Here the pressure is varied until the density of K3NaCrCl6 (R-3m) lies within 0.030 g/cm³ of 2.560 g/cm³. Every run uses PBEsol and the program VASP 6.6.1. Runs are available at 0, 2, 4 and 8 GPa only, so the answer must be sought among these settings.

The first run, at 0 GPa, gives 2.167 g/cm³. Our value is too low at this stage. Since pressure raises the density, the next setting to try is 4 GPa, and it gives 2.564 g/cm³. This is within the tolerance, so the search stops here. By interpolation between the runs made, the value would equal 2.560 g/cm³ at roughly 3.96 GPa.